The question here is at which biaxial strain in the (010) plane the volume per atom of V2ZnO6 (C2/m) reaches 11.389 Å³, within 0.040 Å³. We answer it with r2SCAN calculations in VASP. Runs can be done at -3, -1.5, 0, +1.5 and +3 %, but not at any setting in between or beyond.

A first calculation at 0 % yields 10.962 Å³. The current result is too low. Given that stretching a crystal usually gives it more volume, the setting +3 % is the sensible next step, and it yields 11.362 Å³. That is close enough to the target of 11.389 Å³, so the search ends after two runs.